r2SCAN calculations in VASP 6.6.1 are used to find the share of Te replaced by Se at which the maximum zone-centre vibration frequency of MgTe (zinc blende) equals 308.4 cm⁻¹ to within 2.0 cm⁻¹. Runs are available at 0, 25, 50, 75 and 100 % and at no other settings.

The search opens with a run at 0 %, which gives 284.7 cm⁻¹.

With the starting setting at the edge of what is available and its result below the target, the search can only proceed in one direction. It moves to 50 %, where the calculation returns 308.0 cm⁻¹.

With this result inside the tolerance, we stop after two runs.